### Screening films with (001) faces for a target ionisation energy

Which of these 13 films with (001) faces has an ionisation energy of 5.3 eV, within 0.1 eV? We calculate the ionisation energy one candidate at a time, using PBEsol in GPAW 26.7.0. Earlier runs already give the band gap for all candidates. See the table.

| candidate | crystal structure | film | band gap (eV) |
|---|---|---|---|
| MgSiO3(001) | C2/c | 4.9 Å | 3.4 |
| Sn(001) | diamond | 13.1 Å, H-capped | 0.3 |
| YNbO4(001) | P2_1 | 5.3 Å | 2.4 |
| Na2SO4(001) | Fddd | 6.2 Å | 4.8 |
| MgS(001) | rock salt | 12.9 Å | 2.7 |
| Ca3AsN(001) | Pnma | 10.0 Å | 0.5 |
| Li4PH(001) | I4_1/a | 6.0 Å | 1.5 |
| BaS2(001) | Cmcm | 9.0 Å | 0.5 |
| BaLaHfBiO6(001) | – | 9 Å, Bi at the surface | 2.8 |
| K4NaCl5(001) | I4/m | 6.1 Å | 5.0 |
| Cd2P3I(001) | C2/c | 7.4 Å | 0.3 |
| PbS(001) | rock salt | 8.9 Å | 0.8 |
| SnTe2(001) | Pa-3 | 14.9 Å | 0.2 |

In earlier results for films with (001) faces, band gap and ionisation energy mostly rise together. A larger band gap points to a higher ionisation energy. The next candidate is picked on that basis.

Run 1 is PbS(001). The ionisation energy comes out at 4.4 eV. The value falls short. A crystal with a larger band gap should help. YNbO4(001), at 2.4 eV, gives 3.6 eV. The result for YNbO4(001) moved away from the target, against the rule of thumb. The band gap does not decide alone. The search continues. To bring the value up, the next pick had a larger band gap. It was Na2SO4(001), whose band gap was 4.8 eV, and the result was 7.0 eV. Linear estimate from the last two results: band gap near 3.6 eV. Closest remaining candidate: MgSiO3(001), at 3.4 eV. Result: 5.8 eV. A linear estimate puts the target at about 2.8 eV in band gap. The nearest candidate left is BaLaHfBiO6(001), with 2.8 eV. Result: 5.3 eV. This is the crystal in question, and the search is done.